### Finding a target volume per atom for ZnCdSnO4 (Pmma) by varying the strain along [001] under uniaxial stress

Using PBEsol in VASP 6.6.1, we calculate the volume per atom of ZnCdSnO4 (Pmma) at several settings of the strain along [001] under uniaxial stress, looking for the one that gives 13.00 Å³ within 0.01 Å³. Runs are available at -1.5, 0, +1.5 and +3 % and at no other settings.

The first run, at 0 %, gives 12.89 Å³.

A value that is too low can be corrected with some basic physics: stretching a crystal usually gives it more volume. So we move to +3 %. This gives 13.00 Å³. This result is close enough to the target, so the search stops after two runs.